Among 12 crystals that contain tungsten, one is sought whose mean nearest-neighbour distance lies within 0.010 Å of 2.442 Å. The mean nearest-neighbour distance is obtained candidate by candidate from SCAN calculations in GPAW.

The mean atomic mass of each candidate is already known and is listed below.

| candidate | mean atomic mass (u) |
|---|---|
| Al4CuW (I4/mmm) | 59.22 |
| WSiGe (Cmcm) | 94.85 |
| WMo (Cmmm) | 139.90 |
| WMo (CsCl type) | 139.90 |
| WMo (R-3m) | 139.90 |
| WC (zinc blende) | 97.93 |
| WP (WC type) | 107.41 |
| WAs (I4_1md) | 129.38 |
| TiTaW2 (Pmmm) | 149.12 |
| TaVW2 (Pmmm) | 149.89 |
| KW3 (Fm-3m) | 147.65 |
| TaW2Mo (Pmmm) | 161.15 |

The choice is guided by earlier results for crystals that contain tungsten, in which a higher mean atomic mass is mostly accompanied by a larger mean nearest-neighbour distance.

The first candidate is TaVW2, with a mean nearest-neighbour distance of 2.716 Å. With the result above the target, WP follows, having a mean atomic mass of 107.41 u, which is lower. Its result is 2.447 Å. This crystal meets the target within the tolerance and is the one sought, found after two runs.